We have 8 crystals that contain sodium and want one with a density of states near the Fermi level of 0.76 states/eV per atom, within 0.02 states/eV per atom. The density of states near the Fermi level is calculated for one candidate at a time, with AM05 using VASP 6.6.1. Before these calculations, the structures had been relaxed with another method, PBEsol.

Each candidate's mean atomic mass is known in advance. The values are as follows.

| candidate | mean atomic mass (u) |
|---|---|
| NaTiO2 (R-3m) | 25.7 |
| Na6CS (P-6m2) | 22.8 |
| NaTiSe2 (R-3m) | 57.2 |
| Na2HgCl3 (P-3m1) | 58.8 |
| NaMgGa2Ge2 (P3m1) | 55.3 |
| NaTiS2 (R-3m) | 33.7 |
| Na2NbCuO4 (P-6m2) | 33.3 |
| Na6SeC (P-6m2) | 28.6 |

The choice is guided by earlier results for crystals that contain sodium. In these, a higher mean atomic mass mostly comes with a higher density of states near the Fermi level.

1. Our first choice is NaTiO2, and its density of states near the Fermi level turns out to be 0.48 states/eV per atom.
2. As the value falls short of the target, a crystal with a higher mean atomic mass is chosen next. This is NaMgGa2Ge2, at 55.3 u, and the result is 0.27 states/eV per atom.
3. Contrary to the rule of thumb, NaMgGa2Ge2 takes us further from the target. This shows that the mean atomic mass is not the only thing that matters, and we go on. As the value falls short of the target, a crystal with a higher mean atomic mass is chosen next. This is Na2HgCl3, at 58.8 u, and the result is 0.77 states/eV per atom.

This crystal therefore meets the target, and the search stops after three runs.